For Bi2Te3 (single layer), the biaxial strain in its plane is varied until the maximum zone-centre phonon frequency without LO shift equals 150 cm⁻¹ within 1 cm⁻¹. Each run uses PW91 in SIESTA. Runs are possible only at the following settings: -1, 0, +1 and +2 %.

At 0 %, the first calculation yields 144 cm⁻¹. Since the value is too low and its dependence on the setting is not yet known, a second run is made at +2 %. It gives 136 cm⁻¹.

By a linear estimate through the last two points, the target lies at about -1.5 %. The next run uses -1 % and yields 150 cm⁻¹. The value is within the tolerance. The search ends.